Which of 11 crystals of space group P3m1 that contain selenium has a minimum direct gap of 0.64 eV, within 0.04 eV? We calculate the minimum direct gap one candidate at a time with vdW-DF-cx in SIESTA.

For each candidate, the mean nearest-neighbour distance is known from earlier calculations and is shown below.

```
candidate  mean nearest-neighbour distance (Å)
Hf3Se2S4                                  2.57
Zn6Te5Se                                  2.59
MgHgSe2                                   2.63
Ba3SiSe                                   3.28
SnSeS                                     2.68
Ca3SiSe                                   2.96
GaIn3Se3S                                 2.60
Mo2SeS3                                   2.44
Sr3SiSe                                   3.12
W2Se3S                                    2.51
MgZn3Se4                                  2.49
```

In earlier results for crystals of space group P3m1 that contain selenium, the mean nearest-neighbour distance and the minimum direct gap mostly moved in opposite directions, with a larger mean nearest-neighbour distance matching a smaller minimum direct gap. This informs which candidate comes next.

First, SnSeS: the result is 0.95 eV.

The result exceeds the target. We move to a larger mean nearest-neighbour distance and take Ca3SiSe (2.96 Å), which yields 0.83 eV.

Since the value is above the target, we turn to Sr3SiSe, with a larger mean nearest-neighbour distance of 3.12 Å. It returns 0.63 eV.

With this, the crystal that was looked for is found.